# Matching a target maximum zone-centre phonon frequency without LO shift within a set of crystals that contain tin

This search asks which of 15 crystals that contain tin reaches a maximum zone-centre phonon frequency without LO shift of 410 cm⁻¹, within 20 cm⁻¹. The maximum zone-centre phonon frequency without LO shift is computed for a single candidate at each step, with MACE-MPA-0 in MACE.

For each candidate, the volume per atom is known from earlier calculations and appears below.

\begin{tabular}{lr}
\hline
candidate & volume per atom (Å³) \\
\hline
Cu3Ag3Sn2 (Pm) & 16.94 \\
Si3Ge3Sn2 (Cm) & 24.72 \\
SrTa2SnO6 (P4/mmm) & 13.41 \\
Pt3Sn (Cu3Au type) & 16.71 \\
SiSnSe4 (I-4) & 30.34 \\
Ru2SnPb3O9 (P4/mmm) & 13.26 \\
InAgSn2 (P-6m2) & 27.07 \\
La2SnPbS6 (I4/m) & 25.78 \\
IrSnO4 (I4\_1md) & 11.94 \\
Ge7Sn2Pb3 (P3m1) & 29.63 \\
SnPbBi2O6 (R-3) & 17.08 \\
CoAuSn8 (C222) & 24.25 \\
BaTi2SnO6 (Amm2) & 13.46 \\
ZrSiSn2O8 (Cmm2) & 11.50 \\
ZrHf2Sn3N8 (P1) & 15.54 \\
\hline
\end{tabular}

In earlier results for crystals that contain tin, volume per atom and maximum zone-centre phonon frequency without LO shift mostly move in opposite directions: a larger volume per atom tends to mean a lower maximum zone-centre phonon frequency without LO shift. We start with Cu3Ag3Sn2, whose maximum zone-centre phonon frequency without LO shift comes out as 158 cm⁻¹. Too low. We move to ZrSiSn2O8, whose volume per atom is smaller at 11.50 Å³, and get 774 cm⁻¹. A straight line through the last two results puts the target at a volume per atom of about 14.71 Å³. Of the crystals left, ZrHf2Sn3N8 comes nearest, at 15.54 Å³, and gives 697 cm⁻¹. With the result above the target, the next choice is Pt3Sn, which has a larger volume per atom of 16.71 Å³. Its result is 160 cm⁻¹. After four runs, the search ends without a match. Judging by the results so far and the rule that guided the search, the crystal we want should have a volume per atom between 15.54 Å³ and 16.71 Å³, but none of the untried candidates falls in that range. The closest result came from Pt3Sn, at 160 cm⁻¹.